We are looking for a crystal among 13 point defects in crystals that contain indium whose maximum gap near the Fermi level is 1.05 eV, to within 0.07 eV. Each candidate is calculated with LDA in the unnamed code, one after the other. We start from the distance to the site's neighbours of each candidate, which earlier calculations provide:

| candidate | crystal structure | defect | mean distance to neighbours (Å) |
|---|---|---|---|
| Ga2InN3 | P3m1 | Mg-doped, cell of 36 atoms | 2.0056 |
| AlGaInAs3 | Cm | Mg-doped, cell of 36 atoms | 2.5354 |
| ScInCdO4 | R3m | Pb-doped, cell of 28 atoms | 2.3175 |
| InPS4 | I-4 | Ge-doped, cell of 30 atoms | 2.2034 |
| Sc2InN3 | P-3m1 | Ge-doped, +3% biaxial strain in the (0001) plane, cell of 24 atoms | 2.2131 |
| AlGaIn2O6 | P-6m2 | Zn-doped, cell of 40 atoms | 1.9772 |
| In2O3 | Pbcn | F-doped, cell of 40 atoms | 2.3159 |
| Al2GaInTeSe3 | – | Sn-doped, sheet, cell of 32 atoms | 2.6771 |
| Sc3InN4 | Cmmm | O-doped, cell of 32 atoms | 2.2834 |
| InAs | zinc blende | Se-doped, cell of 32 atoms | 2.6446 |
| In4SeS5 | C2 | Ge-doped, cell of 40 atoms | 2.5442 |
| InGaZnO4 | R3m | Ge-doped, cell of 28 atoms | 1.8638 |
| ScAlGaInO6 | R3 | Si-doped, cell of 40 atoms | 1.8215 |

For point defects in crystals that contain indium, previous results suggest that the distance to the site's neighbours and the maximum gap near the Fermi level tend to move in opposite directions: a larger distance to the site's neighbours mostly means a smaller maximum gap near the Fermi level. The search makes use of this. For the first candidate, Ge-doped InPS4, the result is 2.15 eV. Too high. We therefore moved to a larger distance to the site's neighbours and took Se-doped InAs, with 2.6446 Å. It yields 0.36 eV. From a linear estimate through the last two points, the target corresponds to a distance to the site's neighbours near 2.4745 Å. The closest candidate left is Mg-doped AlGaInAs3, at 2.5354 Å, which yields 0.54 eV. The last two results define a straight line that reaches the target at a distance to the site's neighbours of about 2.2260 Å. Among those left, Ge-doped Sc2InN3 is closest (2.2131 Å), and its result is 0.62 eV. The search has ended without a match. Taken together, the results so far and the rule that guided the search place the wanted crystal at distance to the site's neighbours between 2.2034 Å and 2.2131 Å, but none of the untried candidates falls in that range. The nearest result came from Ge-doped Sc2InN3, at 0.62 eV.